Using PBE in FLEUR MaX-R8.1, we search for the strain along [001] under uniaxial stress at which the band gap of ZrHfO4 (P-4m2) lies within 0.005 eV of 4.344 eV. Before these calculations, the structures were relaxed with PBEsol, a different method. Only the settings 0, +0.8, +1.6 and +2.4 % are open to calculation, so the search proceeds over this list alone.

We begin at +0.8 % and obtain 4.314 eV.

Because the value is too low and one point fixes no direction, we take a second point at +1.6 %, where we find 4.343 eV.

Since this is close enough to the target of 4.344 eV, no further runs are needed.